For Ti2AlC (P6_3/mmc), the pressure is varied until the density reaches 4.31 g/cm³ within 0.02 g/cm³. Each run is a PBEsol calculation in the unnamed code. Results are available for 0, 5, 10 and 15 GPa, and nowhere in between.

The first run, at 0 GPa, gives 4.11 g/cm³. It is known that pressure raises the density. With the current value too low, the next setting is 5 GPa, and it gives 4.24 g/cm³. A straight line through the last two runs reaches the target at about 7.7 GPa. The nearest available setting is 10 GPa, which gives 4.36 g/cm³. Between 5 GPa and 10 GPa, two neighbouring settings, the results bracket 4.31 g/cm³, but neither is within the tolerance. 10 GPa is the nearer of the pair and gives 4.36 g/cm³. Drawing a straight line between the two results suggests that the target would be reached at about 7.9 GPa.